The search seeks, among 12 crystals that contain nickel, one with a density of 6.80 g/cm³ to within 0.30 g/cm³, calculating each candidate in turn with MACE-MPA-0 in MACE.

The candidates, with their known mean atomic mass:

| candidate | mean atomic mass (u) |
|---|---|
| La3Ni2B2N3 (I4/mmm) | 60 |
| Mg4Ni3 (C2/m) | 39 |
| Co3NiSi8 (Pmmm) | 38 |
| Ni3IrSi4 (Pm) | 60 |
| CoNiB (Fmmm) | 43 |
| NiPd3Pt2Si2Ge (Pm) | 100 |
| NiW3 (Fm-3m) | 153 |
| LuNiBC (P4/nmm) | 64 |
| NaNiO2 (R-3m) | 28 |
| Ni5Pd (C2/m) | 67 |
| Ti2Al6Co2NiCu (Pmm2) | 41 |
| Ni2SiGe (P2_1/m) | 55 |

Candidates are selected according to a trend among crystals that contain nickel: earlier results show that a higher mean atomic mass mostly goes with a higher density.

NiW3 is taken first and gives 17.06 g/cm³.

The value is too high. Ni2SiGe is calculated next, because its mean atomic mass of 55 u is lower. The result is 7.02 g/cm³.

The search ends here, as this crystal fulfils the requirement.